Searching crystals of space group P4/nmm for a target density

Using PET-OMat-S in UPET, we calculate the density of 10 crystals of space group P4/nmm one at a time until we find one that reaches 7.81 g/cm³ within 0.10 g/cm³.

To steer the search we use the mean atomic mass, which is already known for every candidate, as shown in the table below.

| candidate | mean atomic mass (u) |
|---|---|
| CaMnBi2 | 128.24 |
| KCuTe | 76.75 |
| MnInGe | 80.80 |
| AlCoGe | 52.85 |
| LiMgSb | 51.00 |
| MnGaGe | 65.76 |
| BaNiS2 | 65.04 |
| TaSiAs | 94.65 |
| ZrCu | 77.39 |
| MnAlGe | 51.52 |

For crystals of space group P4/nmm, earlier results suggest that the mean atomic mass and the density tend to rise together: a higher mean atomic mass mostly comes with a higher density. This helps us choose among the candidates.

The first candidate is LiMgSb, and the calculation gives a density of 3.92 g/cm³.

As the last result is too low, we pick TaSiAs, whose mean atomic mass of 94.65 u is higher, and find 9.63 g/cm³.

If we draw a straight line through the last two results, the target falls at a mean atomic mass of roughly 80.74 u. The closest remaining candidate is MnInGe, at 80.80 u, which yields 7.53 g/cm³.

At this point the search can go no further. The rule we have followed, together with what the calculations have shown, puts the mean atomic mass of the wanted crystal somewhere between 80.80 u and 94.65 u, yet none of the remaining candidates lies there. Of everything computed in the three runs, the value for MnInGe came closest, at 7.53 g/cm³.